Target for this series: a density of 6.167 g/cm³ for GeSn2C (R3m), within 0.005 g/cm³, by adjusting the biaxial strain in the (10-10) plane. Calculations are done with LDA in SIESTA 5.4.2. Only the settings -1.5, -1, -0.5 and 0 % were available for the calculations.

The initial run at -1.5 % returned 6.242 g/cm³. It is known that stretching a crystal usually lowers its density. As the present value is too high, the search moved to -0.5 %, which gave 6.169 g/cm³. The target is thus met within the tolerance, and the search concludes.